We look for the biaxial strain in the (001) plane that gives InP (zinc blende) a maximum zone-centre phonon frequency without LO shift of 327.55 cm⁻¹, within 0.70 cm⁻¹. Each run is a Vashishta calculation in LAMMPS. Runs were possible at a fixed set of settings only. These were -1, -0.5, 0, +0.5 and +1 %.

We start at 0 %. The result is 320.44 cm⁻¹. This falls short of the target. A single run cannot show the trend, so we test +1 %. It gives 313.78 cm⁻¹. A linear estimate from the last two results points to about −1.07 %. We run the closest setting, −1 %, and get 327.62 cm⁻¹. That meets the target of 327.55 cm⁻¹, so the search is over.

All of these runs are collected in the table below. They appear in the order they were made.

| strain (%) | max. phonon at Γ, no LO shift (cm⁻¹) |
|---|---|
| 0 | 320.44 |
| 1 | 313.78 |
| −1 | 327.62 |